**Search over biaxial strain in the (001) plane for a chosen density of Li2InPb (Heusler)**

The aim is to find the biaxial strain in the (001) plane that brings the density of Li2InPb (Heusler) to 6.93 g/cm³, with a tolerance of 0.01 g/cm³. Runs were done with PBEsol in GPAW 26.7.0. Calculations can be carried out at 0, +1, +2 and +3 % only.

A first calculation was made at +3 %, giving 6.77 g/cm³.
The value so far is too low. Since stretching a crystal usually lowers its density, the next run uses +1 %, which gives 6.87 g/cm³.
The linear estimate based on the last two points is about -0.2 %. Since 0 % is the nearest setting that can be used, it was run next and yields 6.93 g/cm³.
That lies within the tolerance, and no further runs were needed.